# Finding the right reflectance at 589 nm among crystals that contain selenium

The aim here is to find, among 9 crystals that contain selenium, one with a reflectance at 589 nm of 14 % to within 1 %. Each candidate is calculated in turn using PBEsol in VASP 6.6.1.

Earlier calculations give the band gap of each candidate, as listed below.

\begin{tabular}{lrr}
\hline
candidate & structure & band gap (eV) \\
\hline
ZnCu2GeSe4 & I-42m & 0.000 \\
MgAg2GeSe4 & I-4 & 0.415 \\
In4Cu4Se7S & Imm2 & 0.000 \\
Mg2Ag4GeSnSe8 & C2 & 0.291 \\
Sn3Te2Se & I4/mmm & 0.000 \\
Mg5HgSe2S4 & P3m1 & 1.206 \\
Mg4SeO3 & Pm-3m & 3.116 \\
AlAgSe2 & I-42d & 1.079 \\
Ag2HgSnSe2S2 & Cm & 0.000 \\
\hline
\end{tabular}

Among crystals that contain selenium, earlier results indicate that the band gap and the reflectance at 589 nm tend to move in opposite directions. This is used to guide the choice.

First up is Mg2Ag4GeSnSe8, which gives 23 %. Too high, so a larger band gap is called for. The next choice is AlAgSe2, at 1.079 eV, and it yields 26 %. Here the trend fails: AlAgSe2 lands further from the target, so factors other than the band gap must play a part. The search goes on. With the result above the target, we try Mg5HgSe2S4, whose band gap of 1.206 eV is larger. Its result is 18 %. With the result above the target, we try Mg4SeO3, whose band gap of 3.116 eV is larger. Its result is 14 %. It therefore matches the target of 14 %, and the search is complete.